# Finding a crystal with a target mean nearest-neighbour distance among crystals of space group Imm2

Among 13 crystals of space group Imm2, we look for one whose mean nearest-neighbour distance comes to 2.4341 Å, with a tolerance of 0.0100 Å. We compute the mean nearest-neighbour distance candidate by candidate, using Tersoff in LAMMPS. Before the search, we collect the known mean atomic mass of every candidate in a table.

```
candidate  mean atomic mass (u)
SiGe5                      65.2
Si9C                       26.5
Si3Ge                      39.2
SiGe9                      68.2
SiC3                       16.0
Si9Ge                      32.5
SiGe                       50.4
Si7Ge3                     41.4
Si11Ge3                    37.6
SiGe2                      57.8
SiGe3                      61.5
Si3Ge2                     45.9
Si2Ge                      42.9
```

Among crystals of space group Imm2, a higher mean atomic mass mostly goes with a larger mean nearest-neighbour distance, according to earlier results. This guides which candidate I pick next.

We start with Si11Ge3, whose mean nearest-neighbour distance comes out at 2.3670 Å. Since the last value is too low, the next candidate is Si7Ge3, with a higher mean atomic mass of 41.4 u. We obtain 2.3700 Å. This is below the target, so we pick a crystal with a higher mean atomic mass next: Si3Ge2, with a mean atomic mass of 45.9 u. It gives 2.3826 Å. We fit a straight line to the last two results and obtain a mean atomic mass of about 64.3 u for the target. The closest remaining candidate, SiGe5 with 65.2 u, gives 2.4177 Å. To raise the result, we look for a crystal with a higher mean atomic mass. SiGe9, at 68.2 u, gives 2.4297 Å. This matches 2.4341 Å within the tolerance, so the search ends here after five runs.